We want to find the biaxial strain in the (11-20) plane at which InN (wurtzite) has a maximum zone-centre phonon frequency without LO shift of 552.7 cm⁻¹, with a tolerance of 0.8 cm⁻¹. To do this, we run PBEsol calculations in VASP 6.6.1 at several settings. The calculations can only be run at the following settings: -1, -0.5, 0, +0.5 and +1 %.

To start, we try 0 %, which gives 560.8 cm⁻¹. We are above the target. To learn which way to go, we need a second run, and at -1 % it gives 567.6 cm⁻¹.

A linear estimate from the last two runs puts the target at roughly +1.19 %. The nearest setting available is +1 %, and the run there yields 552.3 cm⁻¹. That is close enough to the target of 552.7 cm⁻¹, and no further runs were needed. In total the search took three runs.